Minimum direct gap of SrTiO3 (P6_3/mmc) as a function of biaxial strain in the (0001) plane

This section describes a search for the biaxial strain in the (0001) plane that brings the minimum direct gap of SrTiO3 (P6_3/mmc) to 2.150 eV, within a tolerance of 0.010 eV. All runs used r2SCAN+D3(BJ) in the unnamed plane-wave code. Only the settings 0, +1.2, +2.4 and +3.6 % are accessible in these calculations.

At 0 %, the first calculation yields 2.249 eV. Because the first run was made at an extreme setting and its value came out too high, the search can move in one direction only. With +2.4 %, the result is 2.109 eV.

A straight line through the last two runs reaches the target at about +1.7 %. The nearest available setting is +1.2 %, which gives 2.182 eV. Settings +1.2 % and +2.4 % are adjacent, and their results enclose the target of 2.150 eV. Neither is close enough, however. The best available choice is +1.2 %, which gives 2.182 eV. Drawing a straight line between the two results, one would expect the target near +1.7 %.